## Search for the strain along [001] under uniaxial stress that gives La2LuAlO6 (C2/m) a target density

The question is at which strain along [001] under uniaxial stress the density of La2LuAlO6 (C2/m) reaches 7.635 g/cm³, within 0.004 g/cm³. Calculations with MACE-MPA-0+D3(BJ) in MACE 0.3.16 answer it. Only the settings -1.6, -0.8, 0, +0.8 and +1.6 % are available for runs.

Run 1: 0 %. Result: 7.617 g/cm³. The current value is too low. It is known that stretching a crystal usually lowers its density. The next setting is chosen on that basis. The run uses -1.6 %. It gives 7.657 g/cm³. By a straight line through the last two points, the target lies near -0.72 %. -0.8 % is the nearest setting available. It yields 7.637 g/cm³. This matches the target of 7.635 g/cm³ closely enough. The search ends.